# Finding a crystal with a given bulk modulus among crystals with the Heusler structure that contain gallium

We have 8 crystals with the Heusler structure that contain gallium and want the one with a bulk modulus of 39.95 GPa, allowing 2.00 GPa. The bulk modulus is calculated with PBE in VASP for one candidate at a time. We start from the formation energy of each candidate, which earlier calculations provide. The values are collected below.

```
candidate  formation energy (eV/atom)
NaGa2Cd                        −0.008
LiGa2Ru                        −0.333
LiGa2Ni                        −0.384
LiMg2Ga                        −0.182
TiGa2Ag                        −0.073
LiGa2Pt                        −0.616
Li2LaGa                        −0.276
LiGa2Pd                        −0.520
```

Earlier results tell us something useful here: among crystals with the Heusler structure that contain gallium, the bulk modulus is mostly lower when the formation energy is higher. The choice of candidates follows this trend. We start with LiGa2Pt. Its bulk modulus is 101.88 GPa. We need a lower result, which points to a higher formation energy. LiMg2Ga, with −0.182 eV/atom, gives 39.94 GPa. This lies within the tolerance of the target, so we have found our crystal.